The search seeks, among 15 crystals that contain rhenium, one with a maximum zone-centre phonon frequency without LO shift of 897.27 cm⁻¹ to within 80.00 cm⁻¹, calculating each candidate in turn with PBE in VASP 6.6.1. The mean nearest-neighbour distance of each candidate, known from earlier calculations, is listed below.

```
candidate          mean nearest-neighbour distance (Å)
ReO3 (ReO3 type)                                1.8973
Ni2ReSn (Heusler)                               2.6416
CsReS4 (I4_1/amd)                               2.4414
ZnNi2Re (Pmmm)                                  2.5558
CoRe2Si (F-43m)                                 2.5912
AgRe (Cmmm)                                     2.6523
NbRe (Cmmm)                                     2.7601
TiRe2Mo (Heusler)                               2.7052
TaReSi4 (C2/m)                                  2.6349
Ru2ReSi (Heusler)                               2.6237
Ta2RuRe (Heusler)                               2.7608
TiReSi (P-62m)                                  2.5167
TiRe (Cmmm)                                     2.6539
SrReH9 (P6_3/mmc)                               1.7809
BaReH9 (P6_3/mmc)                               1.7970
```

The choice is guided by earlier results for crystals that contain rhenium, in which the maximum zone-centre phonon frequency without LO shift is mostly lower where the mean nearest-neighbour distance is larger.

For TiRe2Mo, the first candidate, the maximum zone-centre phonon frequency without LO shift comes out as 274.91 cm⁻¹.

Too low, so the search turns to a smaller mean nearest-neighbour distance, choosing CsReS4 (2.4414 Å), which gives 500.78 cm⁻¹.

A straight line through the last two results puts the target at a mean nearest-neighbour distance of about 1.9783 Å. Of those left, ReO3 comes nearest (1.8973 Å) and gives 689.14 cm⁻¹.

Since the value is too low, SrReH9 follows, with its smaller mean nearest-neighbour distance of 1.7809 Å. The result is 2096.32 cm⁻¹.

The last two results, joined by a straight line, point to a mean nearest-neighbour distance near 1.8801 Å. Among those left, BaReH9 at 1.7970 Å is closest, and it gives 2077.15 cm⁻¹.

The results so far and the search rule place the sought crystal at a mean nearest-neighbour distance between 1.7970 Å and 1.8973 Å, but none of the remaining candidates falls in this range. The closest result, 689.14 cm⁻¹, was obtained for ReO3.